### Matching a set minimum direct gap among crystals of space group P31m that contain phosphorus

Goal: find which of 9 crystals of space group P31m that contain phosphorus has a minimum direct gap of 1.31 eV, within 0.10 eV. The minimum direct gap is calculated for one candidate at a time with r2SCAN in the unnamed code. Each candidate and its mean nearest-neighbour distance, computed earlier:

| candidate | mean nearest-neighbour distance (Å) |
|---|---|
| GaIn5P6 | 2.48 |
| Al3In3Sb2AsP3 | 2.53 |
| B6PN5 | 1.62 |
| B6Sb5P | 2.13 |
| Ga6PN5 | 1.98 |
| In6SbAs2P3 | 2.60 |
| Al6PN5 | 1.93 |
| Al6Sb3As2P | 2.48 |
| Al3In3SbAs3P2 | 2.50 |

Among crystals of space group P31m that contain phosphorus, a larger mean nearest-neighbour distance has mostly gone with a smaller minimum direct gap in earlier results, so that guides which candidate to try.

1. First candidate: B6PN5, with a minimum direct gap of 4.04 eV.
2. The value lies above the target. A larger mean nearest-neighbour distance is called for, and B6Sb5P, at 2.13 Å, gives 1.29 eV.

The calculation for B6Sb5P gives 1.29 eV, which meets the target. Total: two runs.